The task is to find the strain along a shortest lattice vector under uniaxial stress that gives As2Se3 (single layer) a mean nearest-neighbour distance of 2.5052 Å. The result may differ from the target by 0.0007 Å. Each run uses PBEsol in VASP. Runs can be carried out at -2.4, -1.2, 0, +1.2 and +2.4 % and at no other settings.

The first run is at 0 %. It gives 2.5139 Å. At this point the value is too high. The relevant fact is that stretching a crystal usually moves its atoms apart. This points to -1.2 % as the next setting. The run gives 2.5098 Å. Drawing a straight line through the last two results gives about -2.5 % for the target. The nearest setting available is -2.4 %. It yields 2.5057 Å. This value is close enough to 2.5052 Å. The search ends after three runs.